**Finding the biaxial strain in the (111) plane that gives ZnO (zinc blende) a chosen in-plane stress**

At what biaxial strain in the (111) plane is the in-plane stress of ZnO (zinc blende) equal to 2.093 GPa, within 0.500 GPa? PBE calculations in Quantum ESPRESSO 7.5 give the answer. The available settings are -2, -1, +1 and +2 %, and no others can be run.

Starting at -1 % gives -2.301 GPa. The current value is too low. It is known that more stretching needs more tensile stress. This points to +1 %, and the run there gives 2.332 GPa.

That result is close enough to 2.093 GPa. The search stops after two runs. Interpolation puts the exact value of 2.093 GPa at about +0.90 %.